Using PBEsol in GPAW 26.7.0, we calculate the bulk modulus of 13 crystals that contain palladium one by one until one reaches 168 GPa, within 5 GPa. Earlier calculations give the volume per atom for every candidate, as listed below.

```
candidate     structure  volume per atom (Å³)
AuPd3        Cu3Au type                  15.2
Pd2PtTe6            R-3                  23.9
CuPdSb2           P-3m1                  19.6
AgPd3              Cmmm                  15.0
ZnPd2Bi         Heusler                  17.2
Pd6SnPb           Fm-3m                  16.1
Ti3Pd5           P4/mmm                  15.1
ScPdSb     half-Heusler                  20.7
PdPt3        Cu3Au type                  14.9
MgPdBi     half-Heusler                  22.2
PdSe          NiAs type                  17.9
LuPdSb     half-Heusler                  22.2
Cs2PdF6           Fm-3m                  19.9
```

Within crystals that contain palladium, the bulk modulus has mostly been lower where the volume per atom is larger, according to earlier results. This rule, limited to crystals that contain palladium, steers the choice of candidates.

First calculated is PdPt3, and the result is 266 GPa. Since the result lies above the target, we turn to a crystal with a larger volume per atom. This is CuPdSb2, at 19.6 Å³, and it gives 105 GPa. The last two points, on a straight line, reach the target at a volume per atom near 17.8 Å³. The nearest candidate still untried is PdSe (17.9 Å³), which gives 132 GPa. A linear estimate from the last two results places the target near a volume per atom of 15.6 Å³. The closest remaining candidate is AuPd3, at 15.2 Å³. It gives 196 GPa. A straight line through the last two results puts the target at a volume per atom of about 16.4 Å³. Of the candidates left, Pd6SnPb comes nearest (16.1 Å³), and it gives 169 GPa. This crystal meets the target of 168 GPa, and the search stops after five runs.